Screening films that contain indium by ionisation energy

Which of 10 films that contain indium comes to an ionisation energy of 5.2 eV, give or take 0.1 eV? To find out, PBEsol calculations in VASP are run for one candidate at a time.

Values of the mean nearest-neighbour distance from earlier calculations are available for all candidates and are shown below.

```
candidate          crystal structure    film  mean nearest-neighbour distance (Å)
Al2In2As3P(010)                   Cm   6.2 Å                                2.454
AlIn2N3(100)                  Cmc2_1  10.2 Å                                1.965
Ga2InAs2P(100)                 I-4m2   8.1 Å                                2.431
Ga3In2P5(11-20)                  R3m   4.0 Å                                2.347
Ga2In3AsP4(010)                 Imm2   8.1 Å                                2.437
AlIn5N6(10-10)                  P31m  10.4 Å                                2.022
MgGaInO4(11-20)                  R3m   6.7 Å                                1.949
ScAl3In2N6(10-10)               P31m  14.8 Å                                1.926
GaInN2(11-20)                   P3m1  10.1 Å                                1.959
AlInB2Sb4(010)                    Cm   8.1 Å                                2.381
```

Earlier results for films that contain indium point to a tendency for the ionisation energy to be lower when the mean nearest-neighbour distance is larger, and the search makes use of this. The first candidate is GaInN2(11-20), with a calculated ionisation energy of 5.4 eV. That is too high, so a crystal with a larger mean nearest-neighbour distance is chosen next: AlIn5N6(10-10), whose mean nearest-neighbour distance is 2.022 Å. It gives 5.4 eV. To bring the result down, a crystal with a larger mean nearest-neighbour distance is needed, and Ga3In2P5(11-20), with a mean nearest-neighbour distance of 2.347 Å, gives 5.5 eV. The result for Ga3In2P5(11-20) moved away from the target, against the rule of thumb, so the mean nearest-neighbour distance is clearly not all that counts. The search continues nonetheless. Since the result lies above the target, the next candidate should have a larger mean nearest-neighbour distance. The crystal Al2In2As3P(010), with 2.454 Å, gives 5.2 eV. With this the result falls inside the tolerance, which identifies the crystal that was looked for.